Target: a surface energy of 1.61 J/m², within 0.06 J/m², among 14 films with (11-20) faces. Calculations run one candidate at a time, with SevenNet-l3i5+D3(BJ) in SevenNet 0.13.0.

Known mean nearest-neighbour distance of the candidates, taken from earlier calculations:

```json
[
  {"candidate": "LiTaO3(11-20)", "crystal structure": "R3c", "film": "7.7 Å", "mean nearest-neighbour distance (Å)": 1.9140},
  {"candidate": "ScZnInO4(11-20)", "crystal structure": "R3m", "film": "8.6 Å", "mean nearest-neighbour distance (Å)": 2.0045},
  {"candidate": "MgGeN2(11-20)", "crystal structure": "P3m1", "film": "4.8 Å", "mean nearest-neighbour distance (Å)": 1.8643},
  {"candidate": "GaP(11-20)", "crystal structure": "wurtzite", "film": "7.6 Å", "mean nearest-neighbour distance (Å)": 2.3306},
  {"candidate": "ZnCdTe2(11-20)", "crystal structure": "R3m", "film": "8.9 Å", "mean nearest-neighbour distance (Å)": 2.6629},
  {"candidate": "AlGa2N3(11-20)", "crystal structure": "P3m1", "film": "4.7 Å", "mean nearest-neighbour distance (Å)": 1.8607},
  {"candidate": "In3SbAs2(11-20)", "crystal structure": "P3m1", "film": "6.6 Å", "mean nearest-neighbour distance (Å)": 2.6898},
  {"candidate": "Al2In3As3P2(11-20)", "crystal structure": "R3m", "film": "8.3 Å", "mean nearest-neighbour distance (Å)": 2.4687},
  {"candidate": "Sc2O3(11-20)", "crystal structure": "R3m", "film": "6.8 Å", "mean nearest-neighbour distance (Å)": 1.9888},
  {"candidate": "ScGaIn2N4(11-20)", "crystal structure": "R-3m", "film": "8.0 Å", "mean nearest-neighbour distance (Å)": 2.1241},
  {"candidate": "Mg2SeS(11-20)", "crystal structure": "R3m", "film": "4.1 Å", "mean nearest-neighbour distance (Å)": 2.4065},
  {"candidate": "ZnCd2Te3(11-20)", "crystal structure": "P3m1", "film": "9.2 Å", "mean nearest-neighbour distance (Å)": 2.7048},
  {"candidate": "CdS(11-20)", "crystal structure": "wurtzite", "film": "4.2 Å", "mean nearest-neighbour distance (Å)": 2.4731},
  {"candidate": "Sr2NF(11-20)", "crystal structure": "R-3m", "film": "7.6 Å", "mean nearest-neighbour distance (Å)": 2.4326}
]
```

In films with (11-20) faces, mean nearest-neighbour distance is a useful guide, since earlier results mostly pair a larger mean nearest-neighbour distance with a lower surface energy.

First candidate: ScZnInO4(11-20), with a surface energy of 1.26 J/m². That is below the target, so the next candidate should have a smaller mean nearest-neighbour distance: AlGa2N3(11-20), whose mean nearest-neighbour distance is 1.8607 Å. It gives 2.29 J/m². A straight line through the last two results puts the target at a mean nearest-neighbour distance of about 1.9556 Å. Of those left, Sc2O3(11-20) comes nearest (1.9888 Å) and gives 1.32 J/m². Linear estimate from the last two results: a mean nearest-neighbour distance of about 1.9505 Å. Next is LiTaO3(11-20) (1.9140 Å), the closest left, with 1.59 J/m². The calculation for LiTaO3(11-20) gives 1.59 J/m², which meets the target. Total: four runs.